### Searching point defects in crystals that contain lead for a target defect formation energy

Among 10 point defects in crystals that contain lead, we seek one with a defect formation energy of 4.3 eV, allowing a deviation of 0.1 eV. Each candidate is calculated separately with MACE-MPA-0+D3(BJ), using MACE. The table below shows the outward shift of the neighbours of every candidate, as known from earlier calculations.

<table>
<tr><th>candidate</th><th>crystal structure</th><th>defect</th><th>mean outward shift of neighbours (Å)</th></tr>
<tr><td>BaCa2PbO</td><td>P4/mmm</td><td>Ba vacancy, cell of 29 atoms</td><td>0.0</td></tr>
<tr><td>PbTiO3</td><td>P4mm</td><td>O vacancy (next to 1 Ti), cell of 29 atoms</td><td>0.2</td></tr>
<tr><td>Ba2ZrPbO6</td><td>Fm-3m</td><td>Pb-on-Ba antisite, cell of 40 atoms</td><td>0.0</td></tr>
<tr><td>ZrTiPb2O6</td><td>P4mm</td><td>O vacancy (next to 2 Ti), cell of 29 atoms</td><td>0.1</td></tr>
<tr><td>La2SnPbO6</td><td>R-3</td><td>La vacancy, cell of 29 atoms</td><td>0.4</td></tr>
<tr><td>Cs2PbO3</td><td>Cmcm</td><td>O vacancy (3-fold site), cell of 35 atoms</td><td>-0.2</td></tr>
<tr><td>ZrTi2Pb3O9</td><td>P4mm</td><td>Pb vacancy (site 3 of 3), cell of 29 atoms</td><td>0.0</td></tr>
<tr><td>ZrHfPb2O6</td><td>R3m</td><td>O vacancy (3-fold site), cell of 29 atoms</td><td>0.1</td></tr>
<tr><td>TaAlPb2O6</td><td>Pmm2</td><td>O vacancy (site 2 of 5), cell of 39 atoms</td><td>0.3</td></tr>
<tr><td>SnPbO3</td><td>Cmcm</td><td>Pb-on-Sn antisite, cell of 30 atoms</td><td>0.1</td></tr>
</table>

The choice of candidates followed a trend seen in earlier results for point defects in crystals that contain lead, where a larger outward shift of the neighbours mostly comes with a higher defect formation energy.

The search begins with the O vacancy in Cs2PbO3, and the calculation gives 1.6 eV.

The result is too low. A crystal with a larger outward shift of the neighbours is chosen next, namely the Pb-on-Ba antisite in Ba2ZrPbO6, with 0.0 Å, and the calculation gives 4.4 eV.

With this the search ended, since this crystal meets the target of 4.3 eV, after two runs in total.